## Finding the pressure that gives Y2PF3 (Cmmm) a chosen minimum direct gap

At which pressure does the minimum direct gap of Y2PF3 (Cmmm) reach 0.854 eV, within 0.004 eV? Calculations with PBEsol in GPAW 26.7.0 answer this. Calculations are available only at the following settings: 0, 2, 4 and 6 GPa.

The first run, at 2 GPa, gives 0.883 eV.
This lies above the target. To learn which way the value moves, we add a run at 4 GPa, and it gives 0.854 eV.
With this, the target of 0.854 eV is met within the tolerance, and the search is complete.